**Identifying a crystal with a set transverse speed of sound among crystals that contain aluminium**

Among 11 crystals that contain aluminium, we search for one with a transverse speed of sound of 3.3 km/s within 0.1 km/s. Candidates are computed one by one using PW91 in GPAW 26.7.0. The table below lists the volume per atom of each candidate, known from earlier calculations.

```
candidate    structure  volume per atom (Å³)
AlP        zinc blende                 20.87
AlSb       zinc blende                 29.94
LuAl3       Cu3Au type                 18.43
GaAlAs2          P-4m2                 23.70
Al3Rh       Cu3Au type                 14.63
ScAl3       Cu3Au type                 17.33
AlN           wurtzite                 10.67
LiAl3       Cu3Au type                 16.44
Al4SbAs3         P-43m                 25.03
AlAs       zinc blende                 23.50
Ga3AlAs4         P-43m                 23.79
```

Among crystals that contain aluminium, a larger volume per atom has mostly gone with a lower transverse speed of sound in earlier results. The choice of candidates follows this trend.

The calculation for GaAlAs2 comes first and returns 3.1 km/s. Since the value is too low, AlP is tried next, having a smaller volume per atom of 20.87 Å³. It yields 4.5 km/s. Next comes AlAs, whose volume per atom of 23.50 Å³ is closest to the linear estimate of 23.30 Å³. Its result is 3.3 km/s. Since this agrees with the target of 3.3 km/s, the search ends with this crystal.